**Matching a target Young's modulus among crystals of space group Pa-3**

Among 10 crystals of space group Pa-3, we look for one with a Young's modulus of 146 GPa, within 10 GPa, calculating each candidate separately with PBEsol in Quantum ESPRESSO 7.5.

The table lists the formation energy of each candidate, taken from earlier calculations.

```
candidate	formation energy (eV/atom)
PdAs2	-0.3407
PtAs2	-0.5315
ZnSe2	-0.3366
CuS2	-0.2016
CdTe2	-0.1672
RuS2	-0.7224
FeS2	-0.7265
PtSb2	-0.4850
CdSe2	-0.3168
RuSe2	-0.4906
```

The choice here is guided by earlier results for crystals of space group Pa-3: a higher formation energy mostly comes with a lower Young's modulus. First in line is CdTe2, with a calculated value of 40 GPa. The result lies below the target. The next candidate therefore has a lower formation energy: ZnSe2, at -0.3366 eV/atom, which gives 80 GPa. To bring the value up, the search moves to a lower formation energy. With -0.4850 eV/atom, PtSb2 is chosen, and it gives 159 GPa. Since the value is too high, we turn to PdAs2, with a higher formation energy of -0.3407 eV/atom. The result is 144 GPa. This crystal meets the target within the tolerance, which ends the search after four runs.